Matching a wanted band gap across crystals of space group C2/m

Which of 9 crystals of space group C2/m has a band gap of 2.794 eV, within 0.200 eV? We calculate the band gap for one candidate at a time, with r2SCAN in VASP 6.6.1. The geometries are those relaxed with PBEsol, not with the method used for the values. Each candidate comes with a known mean atomic mass, listed below.

```
candidate	mean atomic mass (u)
In2Si2O7	36
CoRu3	91
Sr2MgB2Se6	63
Sr2MgB2O6	29
Y2ScInN4	49
Sb4Te3Se2S	106
Sr2MgB2S6	38
Li4MgGeO4	19
Mg2P2O7	20
```

The choice follows a trend from earlier results for crystals of space group C2/m: a higher mean atomic mass mostly comes with a smaller band gap.

We start with Sr2MgB2S6. The result is 1.984 eV. Below the target. Next comes Sr2MgB2O6, with a lower mean atomic mass of 29 u. It gives 5.456 eV. We draw a straight line through the last two points. It predicts the target near a mean atomic mass of 36 u. The closest remaining candidate is In2Si2O7 (36 u). Its result is 3.569 eV. The search ends here without a match. The results so far and the search rule place the wanted mean atomic mass between 36 u and 38 u. No untried candidate falls in that range. The closest result is that of In2Si2O7, with 3.569 eV.